Which of these 15 crystals of the Cu3Au type has an elastic constant C11 of 158.1 GPa, give or take 9.0 GPa? We go through them one by one, computing the elastic constant C11 with PET-OMat-S in UPET.

From earlier calculations we already know the mean nearest-neighbour distance of each candidate, which is listed here:

| candidate | mean nearest-neighbour distance (Å) |
|---|---|
| Ta3Cu | 2.88 |
| Mg3Sn | 3.17 |
| Li3Cu | 2.77 |
| La3Sn | 3.57 |
| YAl3 | 3.02 |
| FeAu3 | 2.88 |
| FeCu3 | 2.57 |
| CuAu3 | 2.86 |
| NiAg3 | 2.83 |
| LaBi3 | 3.55 |
| AlNi3 | 2.51 |
| Ni3Au | 2.61 |
| LaGa3 | 3.17 |
| NbCo3 | 2.58 |
| TaPt3 | 2.82 |

So, going by earlier results for crystals of the Cu3Au type, a larger mean nearest-neighbour distance mostly means a lower elastic constant C11, and that is how the candidate is chosen.

First up is FeAu3, which gives 138.1 GPa. The value is too low. The next choice is therefore TaPt3, which has a smaller mean nearest-neighbour distance of 2.82 Å, and its result is 341.9 GPa. We're above the target, so we pick CuAu3, whose mean nearest-neighbour distance of 2.86 Å is larger. That gives 157.6 GPa. With that result, close to 158.1 GPa, this crystal is the one the search was looking for.